The aim is to find the biaxial strain in the (110) plane at which the in-plane stress of ZnS (zinc blende) equals 2.9 GPa to within 0.3 GPa. Calculations were performed with r2SCAN in VASP 6.6.1. Calculations are available only at -2, -1, +1 and +2 %.

The search starts at -2 %, with a result of -3.0 GPa. It is known that more stretching needs more tensile stress. As the value so far is too low, the next run used +1 % and yielded 1.5 GPa. The last two results, connected by a straight line, meet the target at about +1.9 %. At +2 %, the closest available setting, the result is 2.9 GPa. With this result inside the tolerance, the search is complete. It required three runs.